Biaxial strain in the (0001) plane as a control on the minimum direct gap of K2CdSe2O6 (R-3m)

Using PBE in VASP 6.6.1, we look for the biaxial strain in the (0001) plane that brings the minimum direct gap of K2CdSe2O6 (R-3m) to 3.673 eV, allowing a tolerance of 0.010 eV. It should be kept in mind that the calculations were restricted to -1, -0.5, 0, +0.5 and +1 %.

The search opens with a run at 0 %, which gives 3.729 eV. This is too high, and a single run does not show which way to go, so a second run is made at +1 %. It gives 3.599 eV. The last two runs, joined by a straight line, point to roughly +0.43 %. At +0.5 %, the closest setting available, the value is 3.666 eV. This meets the target of 3.673 eV within the tolerance, which concludes the search after three runs.

The following table summarizes each of the runs described above, in order of execution.

```
strain (%)  minimum direct gap (eV)
0                             3.729
1                             3.599
0.5                           3.666
```